# How I found the biaxial strain in the (001) plane for a chosen minimum direct gap in NaLiCl2 (P4/mmm)

I wanted to find the biaxial strain in the (001) plane at which NaLiCl2 (P4/mmm) has a minimum direct gap of 6.433 eV, give or take 0.010 eV, and used r2SCAN in Quantum ESPRESSO 7.5 to get there. All geometries had been relaxed with PBE before I ran these calculations. I can only run the calculations at -4.5, -3, -1.5 and 0 %, so the answer has to come from one of those settings.

My first run was at 0 %, which gives 6.178 eV.

A run at one limit of the range gave a value that is too low. The search can only move inward from there. Next comes −3 %, with a result of 6.345 eV.

A straight line through the last two runs reaches the target at about −4.6 %. The nearest setting I can use is −4.5 %, which gives 6.434 eV.

This is close enough to 6.433 eV, so no further runs were needed.

If it helps, all the runs mentioned above are collected below, oldest first.

| strain (%) | minimum direct gap (eV) |
|---|---|
| 0 | 6.178 |
| −3 | 6.345 |
| −4.5 | 6.434 |